The aim was to find the biaxial strain in the (10-10) plane that brings the effective hole mass of GaS (R-3m) to 0.59 mₑ, within a tolerance of 0.01 mₑ, on the basis of vdW-DF calculations carried out in SIESTA. The crystal structures used in these calculations had previously been relaxed at the HSE06+D3 level. Runs can be carried out only at -2, -1, 0, +1 and +2 %, with no intermediate settings.

A first calculation at 0 % gives a value of 0.51 mₑ.

This falls below the target, so a second run at −1 % was needed to see which way to proceed, and it gives 0.48 mₑ.

A straight line through the last two runs reaches the target at about +2.7 %. The nearest available setting is +2 %, which gives 0.59 mₑ.

The result lies close enough to 0.59 mₑ to fall within the tolerance, and no further runs are needed.